## Finding the share of B replaced by Al that gives BP (zinc blende) a chosen mean nearest-neighbour distance

The task here is to find the share of B replaced by Al that brings the mean nearest-neighbour distance of BP (zinc blende) to 2.04 Å, with a tolerance of 0.02 Å. The answer comes from calculations with PBEsol using ABINIT 10.8.3. Calculations are available only at the following settings: 0, 25, 50, 75 and 100 %.

The first run, at 75 %, gives 2.16 Å.

Too high, then. One result alone does not show the direction, so the next run is at 50 %. The result is 2.11 Å.

If we draw a straight line through the last two results, it meets the target near 15 %. We run at 25 %, the closest setting available, and obtain 2.05 Å.

The result lies within the tolerance, so no further runs are needed.